We look for the biaxial strain in the (0001) plane at which Co4Si3Ge (R3) has a volume per atom of 11.41 Å³ (to within 0.01 Å³), using GFN1-xTB in tblite 0.8.0. Runs can be performed at -2.25, -1.5, -0.75 and 0 %, but not at any intermediate setting.

Our first run is at 0 % and gives 11.59 Å³. The value we have is too high, and stretching a crystal usually gives it more volume. This places the next run at -1.5 %, which returns 11.44 Å³. The last step went the right way but not far enough, so we go on to -2.25 %, which gives 11.37 Å³. Between the neighbouring settings -2.25 % and -1.5 % the result passes through 11.41 Å³, yet neither run falls within the tolerance. Of the two, -1.5 % is closer, giving 11.44 Å³. Interpolating linearly, we expect the target at roughly -1.82 %.